The aim was to identify, among 11 crystals of space group Pmm2, a crystal whose shear modulus equals 91.0 GPa to within 6.0 GPa. Calculations at the PET-OMat-S level were run with UPET for one candidate at a time. From earlier calculations, the following values of mean nearest-neighbour distance are available for the candidates.

| candidate | mean nearest-neighbour distance (Å) |
|---|---|
| Cr2TlBiO6 | 1.99 |
| ZrWMo2Si4 | 2.53 |
| Sr2Mn2SiGe | 2.77 |
| Cu3Ag3GeSn | 2.71 |
| ZrNbW2N4 | 2.18 |
| Co2RhIr | 2.56 |
| HfVW2Si4 | 2.56 |
| HfNbW2Si4 | 2.58 |
| ZrAl2Sn | 2.94 |
| Fe3Co4Ni5 | 2.48 |
| NbVCN | 2.16 |

For crystals of space group Pmm2, it was found earlier that the shear modulus is mostly lower where the mean nearest-neighbour distance is larger. This trend is used in selecting candidates. For HfNbW2Si4, calculated first, the result was 60.2 GPa. Since the last result was too low, a candidate with a smaller mean nearest-neighbour distance was taken. For Fe3Co4Ni5 (2.48 Å), 89.2 GPa was obtained. This crystal is therefore the one that was sought, and the search is ended.